# Adjusting share of Na replaced by Li to reach a target maximum zone-centre vibration frequency for Na6CdBr8 (Fm-3m)

At which share of Na replaced by Li does the maximum zone-centre vibration frequency of Na6CdBr8 (Fm-3m) reach 319.56 cm⁻¹, within 5.00 cm⁻¹? I answer this with SevenNet-l3i5+D3(BJ) calculations in SevenNet. The workflow only runs at a fixed set of settings, so I can choose among 33.3, 50, 83.3 and 100 % and no other values.

The run at 50 % comes first and gives 273.02 cm⁻¹. Too low so far. I need a second point to see the direction, and the run at 83.3 % gives 320.87 cm⁻¹. The search is complete after two runs, as the result falls within the tolerance.